At which biaxial strain in the (010) plane does Ga2O3 (C2/m) have a mean nearest-neighbour distance of 1.8986 Å, within 0.0010 Å? Calculations with PET-OMat-S in UPET provide the answer. We cannot choose the setting freely, because runs are possible only at 0, +1, +2 and +3 %.

The first run, at 0 %, gives 1.8893 Å.

Our current result is too low. We know from physics that stretching a crystal usually moves its atoms apart. This points to +2 % as the next setting, and the calculation gives 1.9026 Å.

From a straight line through the two latest points, the target should lie near +1.4 %. The closest setting available, +1 %, yields 1.8962 Å.

At this point the target of 1.8986 Å is bracketed by the neighbouring settings +1 % and +2 %, yet both results still miss the tolerance. The closest result belongs to +1 %, namely 1.8962 Å. If we join the two results by a straight line, it crosses the target at about +1.4 %.